### Picking a crystal by its basal-plane lattice thermal conductivity at 300 K among crystals of space group I-42d

Out of 11 crystals of space group I-42d, we want the one with a basal-plane lattice thermal conductivity at 300 K of 21.6 W/(m K), give or take 1.0 W/(m K). Each candidate gets its own PET-OMAD-S run in UPET.

We already know the transverse speed of sound of each candidate from earlier calculations. Here they are.

| candidate | transverse speed of sound (km/s) |
|---|---|
| In2AsP | 2.345 |
| GeO2 | 2.362 |
| CdGeAs2 | 2.171 |
| MgCdO2 | 2.464 |
| In2BiAs | 1.660 |
| GaAgTe2 | 1.703 |
| ZnBeS2 | 3.659 |
| SiS2 | 2.523 |
| GaAlP2 | 3.672 |
| SiSe2 | 1.923 |
| NaPN2 | 5.267 |

In crystals of space group I-42d, earlier results link the two. A higher transverse speed of sound mostly means a higher basal-plane lattice thermal conductivity at 300 K. We let that steer the choice.

Start with GaAgTe2. It comes out at 2.2 W/(m K). Below target. Next is ZnBeS2, whose transverse speed of sound is higher, at 3.659 km/s. We get 21.9 W/(m K). That is close enough to 21.6 W/(m K). We are done after two runs.